# Search among crystals of space group C2/m for a target Fermi velocity

Among 13 crystals of space group C2/m, one with a Fermi velocity of 1.352 ×10⁵ m/s, within 0.300 ×10⁵ m/s, was sought. Each candidate was calculated in turn with PBEsol in VASP. Values of the mean nearest-neighbour distance were available from earlier calculations for all candidates. They are collected in the table below.

```
candidate	mean nearest-neighbour distance (Å)
FeCo2Pt	2.51
Fe3Ni	2.42
FeCo2Ni	2.39
MnCoNi2	2.43
WN	2.07
CoIr	2.52
FeCo2Pd	2.49
LiNiO2	1.94
Co2PdPt	2.60
GaInSbAs	2.82
Mn2PdPt	2.65
GaInSbP	2.77
AgIrRu2	2.65
```

In earlier results for crystals of space group C2/m, those with a larger mean nearest-neighbour distance mostly also had a higher Fermi velocity, and this trend guided the search. The first candidate was FeCo2Pd, with a Fermi velocity of 2.745 ×10⁵ m/s. Being too high, this pointed to a crystal with a smaller mean nearest-neighbour distance. The choice was FeCo2Ni, with 2.39 Å, and it gave 2.595 ×10⁵ m/s. Since the value was too high, WN was calculated next, as its mean nearest-neighbour distance of 2.07 Å was smaller. The result was 5.836 ×10⁵ m/s. The result for WN moved away from the target, against the rule of thumb, so the mean nearest-neighbour distance was not all that mattered. The search continued. To bring the value down, a smaller mean nearest-neighbour distance was needed. LiNiO2, with a mean nearest-neighbour distance of 1.94 Å, came next and gave 1.542 ×10⁵ m/s. The value was within the tolerance, so this crystal was taken as the result of the search.